The aim is to find the strain along [001] under uniaxial stress at which the volume per atom of NaLiSb2Se4 (Pmm2) reaches 23.87 Å³, within 0.02 Å³. Calculations with PET-OMAD-S in UPET are used to answer this. At settings other than -1, 0, +1 and +2 %, no runs could be done.

We start at 0 %, which gives 24.00 Å³.

Up to this point the value was too high. It is known that stretching a crystal usually gives it more volume, so the search moved to -1 % and obtained 23.87 Å³. The result lies close enough to 23.87 Å³ to count as a match, and the search stopped here.